### Determination of the pressure at which SiTeO4 (Cmmm) attains a target lattice parameter b

The aim was to find the pressure for which the lattice parameter b of SiTeO4 (Cmmm) equals 6.599 Å to within 0.010 Å. To this end, PET-OMAD-S+D3(BJ) calculations were run with UPET. Runs are available at 0, 5, 10, 15 and 20 GPa only.

The search was started at 0 GPa. The result was 6.686 Å. A value that is too high has been obtained up to this point. Since pressure usually shortens the lattice parameters, the setting 10 GPa is selected next, and the result is 6.560 Å. According to a straight line through the last two runs, the target lies at about 6.9 GPa. The closest setting available, 5 GPa, gave 6.620 Å. No setting reaches the target within the tolerance. The target of 6.599 Å lies between the results for the neighbouring settings 5 GPa and 10 GPa, but neither result is close enough. The closest is obtained with 5 GPa, at 6.620 Å. A straight line between the two results reaches the target at about 6.7 GPa.

The complete sequence of runs is given in the following table.

```
pressure (GPa)  b (Å)
0               6.686
10              6.560
5               6.620
```